The question was what share of As replaced by Sb brings the volume per atom of Al3GaAs3P (Pm) to 25.78 Å³, give or take 0.20 Å³. I searched for the answer with PBEsol in CP2K. The settings available to me are 0, 33.3, 66.7 and 100 %, and nothing in between.

I began with 0 %, which gave 22.65 Å³.
The value from my first run was too low, and that run had used the last setting available in that direction. That left one side only, so I tried 66.7 % and got 25.66 Å³.
Close enough to the target, so I stopped here.